Finding a given minimum direct gap among crystals that contain titanium

The question is which of 10 crystals that contain titanium has a minimum direct gap of 2.4 eV, within 0.1 eV. The minimum direct gap is calculated with LDA in GPAW 26.7.0, one candidate at a time.

Earlier calculations give the formation energy of each candidate, as listed in the table below.

| candidate | formation energy (eV/atom) |
|---|---|
| ZrTiI2N2 (Pmm2) | −1.6650 |
| Ba2ZrTiO6 (Pmm2) | −3.5724 |
| TiPtGe (half-Heusler) | −0.9018 |
| ZrTi2Pb3O9 (P4mm) | −2.6733 |
| SrLaTiAlO6 (F-43m) | −3.6075 |
| ZrTiGe2O6 (P4/mmm) | −2.3087 |
| BaTi2PbO6 (P4/mmm) | −3.0420 |
| Sr2TiSnO6 (Pmm2) | −3.0474 |
| ZrTi2Pb3O9 (P4/mmm) | −2.6403 |
| TiSi3O8 (Pmmm) | −3.0824 |

Earlier results for crystals that contain titanium point to a tendency for the minimum direct gap to be smaller when the formation energy is higher, and the search makes use of this.

The calculation for ZrTiI2N2, the first candidate, yields a minimum direct gap of 0.2 eV. That is too low, so a crystal with a lower formation energy is chosen next: SrLaTiAlO6, whose formation energy is −3.6075 eV/atom. It gives 2.9 eV. A straight line through the last two results puts the target at a formation energy of about −3.2478 eV/atom. Of the candidates left, TiSi3O8 comes nearest, at −3.0824 eV/atom, and gives 1.1 eV. A linear estimate through the previous two points places the target at a formation energy near −3.4616 eV/atom. Of the untried candidates, Ba2ZrTiO6 with −3.5724 eV/atom lies closest and comes out at 2.6 eV. The search ends here without a match. Taken together, the results so far and the rule that guided the search place the formation energy of the wanted crystal between −3.5724 eV/atom and −3.0824 eV/atom, yet none of the untried candidates falls in that range. The closest value found was that of Ba2ZrTiO6, at 2.6 eV.